The task is to find, among 13 crystals that contain lead, one whose mean nearest-neighbour distance is 2.99 Å within 0.04 Å. The mean nearest-neighbour distance comes from PBEsol calculations in VASP, run for one candidate at a time.

The mean atomic mass is already known for every candidate and is listed below.

| candidate | mean atomic mass (u) |
|---|---|
| Cs2Pb2Br3Cl3 (P4mm) | 103 |
| ZnPb3Te2Se2 (R3m) | 138 |
| SrFePbBi (I4/mmm) | 140 |
| TlPbI3 (cubic perovskite) | 158 |
| SnPb3Te2Se2 (R3m) | 144 |
| Hg2PbTeSe2 (Immm) | 149 |
| Zr2HfPb3O9 (Cmmm) | 75 |
| BaZr2PbO6 (Cm) | 62 |
| La2GePbO6 (P4/mmm) | 65 |
| SiGePb2 (C222) | 129 |
| FePbO2 (P4/mmm) | 74 |
| La8SnPb5 (I-4) | 162 |
| Fe3GePb2 (P-6m2) | 109 |

Among crystals that contain lead, a higher mean atomic mass has mostly gone with a larger mean nearest-neighbour distance in earlier results, so the next candidate is chosen accordingly.

First up is La2GePbO6. Its mean nearest-neighbour distance comes out at 2.16 Å. The result is below the target, so I moved to a crystal with a higher mean atomic mass, namely ZnPb3Te2Se2 at 138 u. It gives 2.96 Å. With this result inside the tolerance, the search is complete after two runs.